Which biaxial strain in the (0001) plane gives MgAl2Se2S2 (R-3m) the density we want

Goal: find the biaxial strain in the (0001) plane at which the density of MgAl2Se2S2 (R-3m) is 3.38 g/cm³, give or take 0.01 g/cm³. The calculations are done with LDA in CP2K. The available settings are -2.4, -1.6, -0.8 and 0 %, and no others can be run.

Our first run is at 0 %, with a result of 3.26 g/cm³.

The value so far is too low. Since stretching a crystal usually lowers its density, the next setting to try is -0.8 %, and it gives 3.30 g/cm³.

A linear estimate based on the last two runs lands at about -2.40 %. The run at the nearest setting, -2.4 %, gives 3.38 g/cm³.

With that, the result is inside the tolerance and no further runs are needed.